Calculations with PET-OMAD-S in UPET 0.3.1 are used to find a strain along [100] under uniaxial stress for SiGeO4 (Cmmm). At that setting, the transverse strain should equal -0.09 % within 0.02 %. Calculations are available only at the following settings: -1.6, -0.8, +0.8 and +1.6 %.

A first calculation at -1.6 % yields 0.23 %. The current value is too high. We recall that a crystal that is stretched in one direction usually shrinks across it. This points to -0.8 % as the next setting, and the calculation gives 0.11 %. A straight line through the last two runs reaches the target at about +0.53 %. The nearest available setting is +0.8 %. It gives -0.10 %. That value falls within the tolerance, and the search stops here.